Which biaxial strain in the (0001) plane gives CdSe (wurtzite) a band gap of 1.36 eV, within 0.01 eV? We find out by calculation with HSE06@PBE in GPAW. The atomic positions and cells had already been relaxed with PBEsol. Only the settings -3, -2, -1 and 0 % are open to us.

The first run, at 0 %, gives 1.45 eV. The search starts at the edge of the range of settings. That first value is already too high. So every remaining candidate lies on one side. Next comes -1 %. The result is 1.43 eV. We moved in the right direction, but too little. The next setting, -2 %, goes further. The result is 1.41 eV. The value moved toward the target but did not reach it. We continue to -3 %, which gives 1.36 eV. The target was 1.36 eV. This result lies within the tolerance, so we stop after four runs.

Below, each run appears once, in the order in which it was made.

```json
[
  {"strain (%)": 0, "band gap (eV)": 1.45},
  {"strain (%)": -1, "band gap (eV)": 1.43},
  {"strain (%)": -2, "band gap (eV)": 1.41},
  {"strain (%)": -3, "band gap (eV)": 1.36}
]
```